## Finding a crystal with a set Young's modulus among crystals that contain cobalt

The question is which of 9 crystals that contain cobalt has a Young's modulus of 241.1 GPa, within 6.0 GPa. I answer it by calculating the candidates one after another with MACE-MPA-0 in MACE 0.3.16.

Earlier calculations already provide the volume per atom of each candidate. I list these values here.

| candidate | volume per atom (Å³) |
|---|---|
| ErCo4Si (P-6m2) | 13.639 |
| Mn2CoAgSb2 (R3m) | 19.418 |
| TiAlCoPt (Pmmm) | 13.850 |
| CoCuSbAs (P3m1) | 16.532 |
| Co3WSi3Ge (R3) | 12.207 |
| CoPt3Si8 (Pmmm) | 15.550 |
| ScCo6AsP3 (P-6m2) | 11.858 |
| CoPtSiGe (Pm) | 14.195 |
| CoNi5Pd2Si8 (Pm) | 12.681 |

For crystals that contain cobalt, the Young's modulus is mostly lower where the volume per atom is larger, according to earlier results. This guided my choice. First I calculated CoCuSbAs, and the Young's modulus is 92.4 GPa. Since the result is too low, I moved to ScCo6AsP3, whose volume per atom is smaller at 11.858 Å³. The result is 240.8 GPa. This crystal meets the target of 241.1 GPa, and I stopped the search here.